The task is to find the strain along [110] under uniaxial stress that gives NbRu (P4/mmm) a transverse strain of −0.38 % within 0.04 %. Each run is a PBE calculation in CP2K 2026.2. We can run the calculations at -1, -0.5, +0.5 and +1 % and at no other setting.

I started at +0.5 %, which gives −0.19 %. So far the value is too high. The next setting follows from the fact that a crystal that is stretched in one direction usually shrinks across it, which points to +1 %. Its result is −0.38 %. That meets the target within the tolerance, and the search ends there.